The biaxial strain in the (0001) plane at which the mean nearest-neighbour distance of GaInSbP (P3m1) comes to 2.5048 Å, within 0.0030 Å, is sought. Calculations were performed with PBE in VASP. No settings other than -2.4, -1.2, 0, +1.2 and +2.4 % were considered in the calculations.

The first run, at 0 %, gives 2.5178 Å.

The next run used -2.4 %, which gave 2.4929 Å. This setting was chosen on the side indicated by physics, since stretching a crystal usually moves its atoms apart and the preceding value was too high.

A linear estimate through the last two results gives about -1.3 %. The closest available setting, -1.2 %, is used next and yields 2.5053 Å.

The target 2.5048 Å is thereby reached within the tolerance, and no further runs were made.

All runs described above are listed in the table below, in the order in which they were carried out.

| strain (%) | mean nearest-neighbour distance (Å) |
|---|---|
| 0 | 2.5178 |
| -2.4 | 2.4929 |
| -1.2 | 2.5053 |